Target: a band gap of 0.485 eV, within 0.050 eV, among 11 crystals that contain arsenic. Candidates are computed in turn with PBEsol+D3(BJ) in GPAW. Before these calculations, the crystal structures had been relaxed with PBEsol.

Below, the mean atomic mass of each candidate, known in advance.

```
candidate,structure,mean atomic mass (u)
Al2GaSb2As,P3m1,73.69
AlGaInAs3,Imm2,72.72
Ga2AsP,P3m1,61.34
AlGa2In2As5,Cm,77.07
Al4In6SbAs8P,P1,77.45
Al3InAs3P,Cm,56.44
SiPbAs2,R3m,96.28
Ga5SbAs2P2,Cm,68.22
AlGa2In2As2P3,Cm,63.88
In3SbAsP,Imm2,95.35
Ag3AsO3,R3c,63.79
```

The choice is guided by earlier results for crystals that contain arsenic: a higher mean atomic mass has mostly come with a smaller band gap.

First up is Ga5SbAs2P2, at 0.546 eV. This is too high. The next candidate should have a higher mean atomic mass. AlGaInAs3, at 72.72 u, gives 0.474 eV. This crystal is the one the search was looking for.